This section looks for the biaxial strain in its plane that brings the band gap of Pt3Te2Se2S2 (single layer) to 0.734 eV within 0.020 eV. Each run is an optB86b-vdW calculation in VASP. The crystal structures had been relaxed with r2SCAN before these calculations. Calculations are limited to this set: -1, 0, +1 and +2 %.

The first run, at +2 %, gives 0.978 eV.

The first run used the setting at one end of the range, and its result was already too high. That leaves only the settings on one side, so the next run uses +1 %, which gives 0.864 eV.

Drawing a straight line through the last two results, the target lies near -0.1 %. The nearest available setting, 0 %, gives 0.746 eV.

This value is close enough to the target, and we stop after three runs.